To find which of 17 sheets that contain sulfur has a minimum direct gap of 2.12 eV within 0.07 eV, candidates are calculated singly with r2SCAN+D3(BJ) in the unnamed plane-wave code.

Earlier calculations give the mean nearest-neighbour distance for every candidate, as listed below.

| candidate | form | mean nearest-neighbour distance (Å) |
|---|---|---|
| NbReMoS6 | 2 layers | 2.399 |
| ZrHfTeS3 | single layer | 2.601 |
| Nb2Sn3S10 | 2 layers | 2.468 |
| WSeS | 4 layers | 2.443 |
| Nb2S5 | 2 layers | 2.257 |
| NbIr2BiS8 | 2 layers | 2.416 |
| LuBiS2O | 2 layers | 2.438 |
| SiSeS | single layer | 2.369 |
| Cu2SO4 | 2 layers | 1.594 |
| PtSn2Se2S4 | 2 layers | 2.483 |
| HfSn3S8 | 3 layers | 2.562 |
| Ga4In2SeS5 | 2 layers | 2.389 |
| Sn3Se5S | 2 layers | 2.664 |
| ZrS3 | 2 layers | 2.336 |
| Hf2SeS3 | 3 layers | 2.559 |
| Ga4Se3S | 4 layers | 2.406 |
| ZrHf2TiS8 | 2 layers | 2.496 |

The choice among sheets that contain sulfur is guided by earlier results. Within sheets that contain sulfur, a larger mean nearest-neighbour distance mostly comes with a smaller minimum direct gap.

For Nb2Sn3S10, the first candidate, the minimum direct gap comes out as 0.34 eV.

Too low, so the search moves to a smaller mean nearest-neighbour distance. Cu2SO4, with 1.594 Å, gives 2.08 eV.

This is the crystal that was looked for, and the search ends.